Setting the mean nearest-neighbour distance of HgCdTe2 (P3m1) through adjustment of the biaxial strain in the (0001) plane

For HgCdTe2 (P3m1), the biaxial strain in the (0001) plane is sought at which the mean nearest-neighbour distance equals 2.817 Å within 0.002 Å. The search uses PBEsol as implemented in VASP. It should be borne in mind that the workflow permits runs at -2, -1, 0, +1 and +2 % alone.

Starting at +2 % yields 2.835 Å.

It is known that stretching a crystal usually moves its atoms apart. With the present value too high, the search therefore moves to 0 %, which returns 2.816 Å.

This falls within tolerance, so the search is complete after two runs.